## Finding a crystal with a wanted ionisation energy among films with (010) faces

The question is which of 10 films with (010) faces has an ionisation energy of 4.82 eV, within 0.05 eV. We calculate the ionisation energy with PW91 in SIESTA, one candidate at a time. Before these calculations, the structures had already been relaxed with PBEsol.

Previous calculations supply the band gap of each candidate. They are summarised in the following table.

| candidate | crystal structure | film | band gap (eV) |
|---|---|---|---|
| Sc2TiSiO7(010) | Cm | 13.0 Å | 3.8 |
| RbHfAgTe3(010) | P2_1/m | 4.2 Å | 1.4 |
| Li2LuBiS4(010) | C2/m | 9.6 Å | 1.1 |
| Ta2O5(010) | Cmmm | 19.5 Å | 0.8 |
| Ba2LaTaO6(010) | C2/m | 9.1 Å | 2.3 |
| V2O5(010) | Pmmn | 5.8 Å | 1.6 |
| AlGaS3(010) | C2/m | 3.6 Å | 1.5 |
| Al2GaIn2As5(010) | Cm | 8.3 Å | 1.2 |
| Ca2Ge2Te3Se3(010) | Cm | 4.8 Å | 1.3 |
| Si7Sn(010) | Cmm2 | 19.0 Å, H-capped | 0.4 |

Among films with (010) faces, a larger band gap has mostly gone together with a higher ionisation energy in earlier results. That trend helps decide which candidate to try next.

We started with RbHfAgTe3(010), which gives 5.06 eV.

That is too high, so the next candidate should have a smaller band gap. We chose Al2GaIn2As5(010), whose band gap is 1.2 eV, and it gives 5.10 eV.

The result for Al2GaIn2As5(010) moved away from the target, against the rule of thumb, so the band gap is not all that counts. Since the value is too high, we picked Li2LuBiS4(010), which has a smaller band gap of 1.1 eV. The result is 4.81 eV.

This is within the tolerance, so this crystal is the one sought.